**Screening crystals that contain hafnium for a target Debye temperature**

The question was which of 10 crystals that contain hafnium had a Debye temperature of 592.58 K, within 8.00 K. The Debye temperature was calculated for one candidate at a time with PET-MAD-S 1.6 in UPET.

The search made use of the mean atomic mass, known for every candidate, as listed in the following table.

| candidate | structure | mean atomic mass (u) |
|---|---|---|
| Hf3Rh3Si2Ge | P-6 | 108 |
| Zr2HfW3N6 | P3 | 83 |
| Zr2HfN4 | Imma | 60 |
| HfSiGe | Fdd2 | 93 |
| Hf3C2N | C2/m | 96 |
| ZrHf2N2 | P2/m | 95 |
| HfTi5Si4 | P4/m | 53 |
| HfNb2MoN4 | Cm | 65 |
| ZrHf4CN4 | Imm2 | 87 |
| Zr3HfN4 | C2/m | 64 |

Among crystals that contain hafnium, earlier results had shown that a higher mean atomic mass was mostly accompanied by a lower Debye temperature. I used this to choose the next candidate.

For the first candidate, Hf3C2N, the calculation gave a Debye temperature of 515.75 K. The value fell short of the target, and Zr2HfW3N6, whose mean atomic mass of 83 u was lower, was calculated next. It gave 530.31 K. Since the result was too low, the next candidate was chosen with a lower mean atomic mass. This was HfNb2MoN4 (65 u), which gave 616.39 K. The search ended without a match. Based on the results and the rule that guided the search, the wanted crystal should have had a mean atomic mass between 65 u and 83 u, but none of the untried candidates fell in that range. The closest result was that of HfNb2MoN4, at 616.39 K.